### Matching a wanted volume per atom within crystals that contain lithium

Which of 10 crystals that contain lithium has a volume per atom of 11.881 Å³, within 0.800 Å³? The volume per atom is calculated for one candidate at a time with PBE in VASP.

Below, the mean atomic mass is listed for each candidate. These values are already known.

| candidate | structure | mean atomic mass (u) |
|---|---|---|
| LiAlF4 | R-3m | 18.3 |
| NaLiCuW2O8 | P1 | 45.3 |
| Cs2LiLaCl6 | Fm-3m | 62.4 |
| Li3AsTe4 | I-42m | 75.8 |
| LiAg2 | cubic Laves | 74.2 |
| LiMg6FeO8 | P4/mmm | 21.0 |
| Na2LiSc3S6 | P2/m | 31.7 |
| NaLiNi6Ge4 | Immm | 56.1 |
| Li2IrWO6 | R-3 | 48.6 |
| LiNbO3 | cubic perovskite | 29.6 |

Previous work on crystals that contain lithium shows that their mean atomic masses and volumes per atom mostly increase together, which guides the selection. First comes Na2LiSc3S6, whose volume per atom is 18.636 Å³. Since the value exceeds the target, LiAlF4 follows, with a lower mean atomic mass of 18.3 u. It yields 9.859 Å³. A straight line through the last two results puts the target at a mean atomic mass of about 21.4 u. Of the remaining candidates, LiMg6FeO8 comes nearest, with 21.0 u, and it gives 9.449 Å³. For LiMg6FeO8 the value went the wrong way, although the rule of thumb suggested otherwise. The mean atomic mass alone does not decide the outcome. To raise the result, we choose LiNbO3, whose mean atomic mass of 29.6 u is higher. The calculation gives 12.356 Å³. This result lies within the tolerance, which identifies the crystal being searched for.